Among 16 films with (111) faces that contain chlorine, we look for one whose band gap comes to 2.6 eV, with a tolerance of 0.2 eV. We compute the band gap candidate by candidate, using PBEsol in GPAW.

Earlier calculations supply the mean nearest-neighbour distance for all candidates, and I list them here.

| candidate | crystal structure | film | mean nearest-neighbour distance (Å) |
|---|---|---|---|
| Rb2WCl6(111) | Fm-3m | 17.0 Å | 2.60 |
| Sr3Cl2F4(111) | – | 10 Å, Cl at the surface | 2.57 |
| Rb2SnCl6(111) | Fm-3m | 17.5 Å | 2.68 |
| Rb2SbCl6(111) | Fm-3m | 5.8 Å | 2.70 |
| Ge4Cl(111) | – | 13 Å, H-capped, Cl at the surface | 2.34 |
| Si4Cl(111) | – | 13 Å, H-capped, Cl at the surface | 2.24 |
| Si3Cl(111) | – | 9 Å, H-capped, Cl at the surface | 2.21 |
| SrCl2(111) | fluorite | 4.0 Å | 3.02 |
| Cs2TeCl6(111) | Fm-3m | 12.0 Å | 2.78 |
| Rb2PdCl6(111) | Fm-3m | 22.7 Å | 2.57 |
| CaCl2(111) | – | 8 Å, Cl at the surface | 2.86 |
| Rb2TiCl6(111) | Fm-3m | 11.4 Å | 2.58 |
| Cs2GeCl6(111) | Fm-3m | 17.7 Å | 2.59 |
| CaBrCl(111) | – | 8 Å, Br at the surface | 2.90 |
| Cs2TiCl6(111) | Fm-3m | 17.6 Å | 2.61 |
| Cs2HfCl6(111) | Fm-3m | 17.8 Å | 2.70 |

Earlier results show a trend for films with (111) faces that contain chlorine. When their mean nearest-neighbour distance is larger, their band gap is mostly larger as well, so I let this guide the choice.

1. We begin the search with Cs2GeCl6(111). Its band gap comes out as 2.2 eV.
2. The value falls short of the target. We therefore try Cs2TiCl6(111), which has a larger mean nearest-neighbour distance of 2.61 Å, and obtain 2.3 eV.
3. Since the last value is too low, the next candidate is Rb2SnCl6(111), with a larger mean nearest-neighbour distance of 2.68 Å. We obtain 2.6 eV.

That is close enough to 2.6 eV, and the search ends with this crystal.